We looked for a Young's modulus of 140.46 GPa, within 5.00 GPa, among 14 crystals that contain copper. One candidate at a time was calculated with SevenNet-l3i5 in SevenNet. The volume per atom of each candidate is known from earlier calculations and is listed below.

```
candidate,volume per atom (Å³)
Cu5Au3O4 (C2),14.46
ErYCu2 (Heusler),20.64
Cu5AgSn2 (Amm2),15.34
CoCu3Pt3 (Imm2),13.48
GaCu2Bi (P-6m2),18.98
Cu3Pd (Cu3Au type),12.83
Cu6PdRuN2 (P4/mmm),11.60
Cu3SeC (Pmmm),14.03
AlCuRh2 (P4/mmm),13.36
ZnCuTe2 (Pmc2_1),27.41
AlInCu2Se4 (P-3m1),24.78
Cu3Pt3SnSb (Pmm2),15.95
GaTlCu2S4 (I-4),20.97
Co3Cu3Sn2 (Amm2),13.56
```

Earlier results for crystals that contain copper show that those with a larger volume per atom mostly have a lower Young's modulus. This trend guides the choice of candidates.

Cu3SeC was calculated first and gave a Young's modulus of 73.85 GPa.

The last result fell short of the target. We therefore moved to a smaller volume per atom and calculated Cu6PdRuN2 (11.60 Å³), obtaining 138.79 GPa.

It is therefore the crystal that was looked for. The search required two runs.